A target effective electron mass among crystals of three elements

This search looks for a crystal with an effective electron mass of 0.6 mₑ, within 0.1 mₑ, among 15 crystals of three elements. The effective electron mass is calculated with SCAN in VASP 6.6.1, one candidate at a time. The crystal structures were relaxed beforehand with r2SCAN.

The table below gives the known minimum direct gap of each candidate. The values are taken from earlier calculations.

```
candidate              minimum direct gap (eV)
Be5HgTe6 (Cm)                            1.994
Zn5HgTe6 (Cm)                            1.011
GeSnO4 (P2_1/c)                          1.702
YH2Cl (P6/mmm)                           1.616
TiGeO4 (R-3m)                            4.488
LaScO3 (P3m1)                            3.030
LiInS2 (I-42d)                           2.674
SiGeO4 (P2_1/c)                          3.802
Sr4Nb2O9 (P-3m1)                         3.481
Cu2PbO2 (C2/c)                           0.905
RbNaSe (half-Heusler)                    2.343
Si2SnO6 (C222)                           3.900
HfWO5 (C2)                               2.749
Sc4InN5 (R-3m)                           1.794
GeSnO4 (R-3m)                            2.718
```

In earlier results for crystals of three elements, the minimum direct gap and the effective electron mass mostly rise together. Candidates with a larger minimum direct gap are therefore expected to have a larger effective electron mass. This guides the choice.

The search begins with Cu2PbO2, which gives an effective electron mass of 0.4 mₑ. Since the value is too low, the next crystal needs a larger minimum direct gap. Zn5HgTe6 has a minimum direct gap of 1.011 eV. Its calculated value is 0.1 mₑ. Zn5HgTe6 breaks the expected tendency. Its result is further from the target than before. The minimum direct gap is therefore not the only factor. Since the value is too low, the next crystal needs a larger minimum direct gap. YH2Cl has a minimum direct gap of 1.616 eV. Its calculated value is 0.6 mₑ. With 0.6 mₑ, YH2Cl meets the target. In total, three runs were made.